Using PET-MAD-S 1.6 calculations in UPET 0.3.1, one crystal at a time, we look among 13 crystals that contain gallium for a longitudinal speed of sound of 4.993 km/s, within 0.100 km/s.

The table below lists, for each candidate, the mean nearest-neighbour distance obtained in earlier calculations.

```
candidate,mean nearest-neighbour distance (Å)
Ga4BiSb3 (Pmm2),2.67
Ga5BAs2N4 (P3m1),1.94
AlGaSbN (Pmm2),2.13
Al3Ga2InAs3P3 (Cm),2.40
GaIn2As2P (Cm),2.47
VGaSb4S10 (Cm),2.36
Ga2InN3 (I-4m2),1.99
Y2GaBAs4 (Pm),2.38
Ga2Au2SeS3 (Pm),2.44
AlGa4As5 (I-4m2),2.46
GaIn6Sb2As5 (R3m),2.63
YGaN2 (P-4m2),2.07
AlGa3Bi3P (Cm),2.56
```

Earlier results for crystals that contain gallium show that mean nearest-neighbour distance and longitudinal speed of sound mostly move in opposite directions, so that a larger mean nearest-neighbour distance tends to go with a smaller value of longitudinal speed of sound. We use this to guide the choice among the candidates. For Ga2Au2SeS3, our first candidate, the result is 3.907 km/s. The value lies below the target, so the next candidate should have a smaller mean nearest-neighbour distance. We take YGaN2, with 2.07 Å, and obtain 6.082 km/s. We are above the target and therefore move to a larger mean nearest-neighbour distance. For Y2GaBAs4, at 2.38 Å, we find 4.962 km/s. This crystal is therefore the one we were looking for.